Our question is which of 11 crystals of space group P3m1 has an elastic constant C33 of 136.41 GPa, allowing a tolerance of 10.00 GPa. We calculate the elastic constant C33 with PET-OMat-S in UPET, one candidate after another. For each candidate we also know the volume per atom from previous calculations. These values are collected in the following table.

| candidate | volume per atom (Å³) |
|---|---|
| ZrHf4NbN6 | 11.633 |
| AlIn2P2N | 20.975 |
| Hg4Te2SeS | 32.858 |
| CuIrSbAs | 18.560 |
| Mn3Cu2PtSb3 | 19.499 |
| Al4SbAs3 | 25.133 |
| YScGaN3 | 11.991 |
| Al2GaAs3 | 23.632 |
| Zn8Te3SeS4 | 24.036 |
| AgRhIr2 | 15.108 |
| TiCo6Si3Sn3 | 13.929 |

Earlier results for crystals of space group P3m1 show that those with a larger volume per atom mostly have a lower elastic constant C33, and we can use this to guide our choice.

For YScGaN3, the first candidate, the result is 343.41 GPa. To bring the value down toward the target, we pick a crystal with a larger volume per atom, namely Al2GaAs3 with 23.632 Å³. It yields 131.90 GPa. This crystal therefore meets the target of 136.41 GPa within the tolerance, and the search stops after two runs.